This section determines, by r2SCAN calculations in VASP 6.6.1, the shear strain between [100] and [001] for which the band gap of SiO2 (I-42d) is 6.50 eV, within 0.01 eV. The admissible settings for a run are limited to 0, +2.25, +4.5 and +6.75 %.

The search begins at +6.75 %, where the result is 6.33 eV.

The value from the first run was too low, and that run already used an extreme setting. So the search can only go one way. +4.5 % comes next and gives 6.42 eV.

Drawing a straight line through the two latest results gives about +2.5 % for the target. The run is made at +2.25 %, the nearest available setting, and yields 6.50 eV.

This satisfies the tolerance. In total the search comprised three runs.